For Mo2Te3Se (P3m1), the uniaxial stress depends on the strain along [0001] under uniaxial stress. The aim is to find the setting that gives -0.38 GPa within a tolerance of 0.08 GPa, and rev-vdW-DF2 calculations in VASP are used for this. It is assumed that runs are possible at -1.6, -0.8, +0.8 and +1.6 % and at no other settings.

First, the calculation is carried out at +1.6 %. The result is 0.66 GPa. The next setting is fixed by the observation that more stretching needs more tensile stress. As the present value is too high, the run is made at -0.8 %. It gives -0.40 GPa.

Since this lies within the tolerance, no further run is needed. From interpolation between the runs, the setting for exactly -0.38 GPa is estimated to be about -0.755 %.